We seek, among 10 films that contain gallium, a crystal whose ionisation energy is 5.852 eV, to within 0.030 eV. Candidates are calculated one after another with PBEsol in SIESTA.

The table below lists the band gap of each candidate, as known from earlier calculations.

```
candidate           crystal structure    film  band gap (eV)
GaCuSe2(110)                    I-42d   3.9 Å            1.9
Ga4InP5(11-20)                    R3m   7.8 Å            1.2
GaAlN2(010)                    Pmc2_1  10.9 Å            2.4
Ga3InN4(010)                       Cm   6.5 Å            1.4
AlGa2SbAs2(11-20)                P3m1   8.2 Å            0.8
Al3Ga2SbAs4(11-20)                R3m   8.2 Å            0.9
Ga3SbAs2(11-20)                  P3m1   8.2 Å            0.9
AlGa4SbAs4(010)                    Cm   8.1 Å            0.9
Ga2InSbAs2(11-20)                P3m1   6.4 Å            0.3
Ga2In3As2P3(010)                 Imm2   8.2 Å            0.9
```

The choice is guided by a trend seen in earlier results for films that contain gallium. In these, the ionisation energy is mostly higher where the band gap is larger.

1. The search starts with GaCuSe2(110). The result is 5.642 eV.
2. Too low a result points to a crystal with a larger band gap. The choice is GaAlN2(010), with 2.4 eV. It yields 5.831 eV.

This value is close enough to the target of 5.852 eV. The search among the crystals ends here.